Finding a target maximum zone-centre phonon frequency without LO shift among crystals of space group R3m

This section records a search among 9 crystals of space group R3m for one with a maximum zone-centre phonon frequency without LO shift of 498 cm⁻¹, within 20 cm⁻¹. Each candidate was calculated in turn with PET-MAD-S 1.6 in UPET 0.3.1.

I start from the bulk moduli obtained in earlier calculations, which the table below gives for each candidate.

```
candidate   bulk modulus (GPa)
Si2Ge7Sn                  63.1
Zr2Si3C5                 166.4
Al3B2As3P2                91.2
In2TeC                    56.1
CuAgBr2                   39.1
Al5Sb3As2                 56.2
Si7Ge3                    82.2
Ti2Pt2SiGe               168.3
TaSiC2                   207.1
```

For crystals of space group R3m, earlier results indicate that a higher bulk modulus mostly goes with a higher maximum zone-centre phonon frequency without LO shift, and I chose the candidates with this in mind. For the first candidate, CuAgBr2, the maximum zone-centre phonon frequency without LO shift is 172 cm⁻¹. That is too low, so I turned next to a crystal with a higher bulk modulus: Al3B2As3P2, whose bulk modulus is 91.2 GPa. It gives 728 cm⁻¹. A straight line through the last two results puts the target at a bulk modulus of about 69.6 GPa. Of the remaining candidates, Si2Ge7Sn comes nearest, at 63.1 GPa. It gives 453 cm⁻¹. The result lies below the target, so the next candidate was Si7Ge3, with a higher bulk modulus of 82.2 GPa. Its result is 495 cm⁻¹. So this is the crystal that the search was meant to find, reached after four runs.